**Which of the crystals that contain indium has the wanted band gap?**

We search 14 crystals that contain indium for a crystal whose band gap is 1.36 eV to within 0.05 eV. Each candidate is calculated separately with LDA, using SIESTA. The crystal structures used here had been relaxed beforehand with PBE.

Each candidate is listed with its mean atomic mass, which is known beforehand.

| candidate | mean atomic mass (u) |
|---|---|
| AlIn5N6 (Cm) | 57.09 |
| In2Ge2O7 (Fd-3m) | 44.26 |
| GaInO3 (Pna2_1) | 46.51 |
| ScInN2 (C2/m) | 46.95 |
| In6BiSb (P-6m2) | 127.46 |
| AlInO3 (C2/m) | 37.96 |
| ScAlGa2In4N8 (C2) | 48.92 |
| GaIn5As6 (Cm) | 91.11 |
| YSc2InN4 (Cmmm) | 43.71 |
| GaIn2As3 (I-4m2) | 87.35 |
| NaInTeS (Pmm2) | 74.37 |
| AlGa3InN5 (Cm) | 42.10 |
| InAuTe2 (P3m1) | 141.75 |
| AlGa2In3AsP5 (P1) | 61.72 |

We can use a trend from earlier results for crystals that contain indium: those with a higher mean atomic mass mostly show a smaller band gap.

Starting with GaIn2As3, we obtain 0.00 eV.

The result lies below the target, so we pick AlGa3InN5, whose mean atomic mass of 42.10 u is lower. Its result is 1.37 eV.

This crystal therefore meets the target of 1.36 eV, and the search is complete.